# Search over pressure for a prescribed lattice parameter b of CuRh (Cmmm)

To identify the pressure giving a lattice parameter b of 4.4378 Å (tolerance 0.0040 Å) for CuRh (Cmmm), we performed r2SCAN calculations in GPAW at several settings. Runs are available at 0, 3, 6 and 12 GPa and at no other settings.

At 0 GPa, the calculated value is 4.4872 Å.

The value obtained so far is too high. Since pressure usually shortens the lattice parameters, the next run was made at 6 GPa, which gives 4.4405 Å.

This lies within the tolerance, and the search ends here.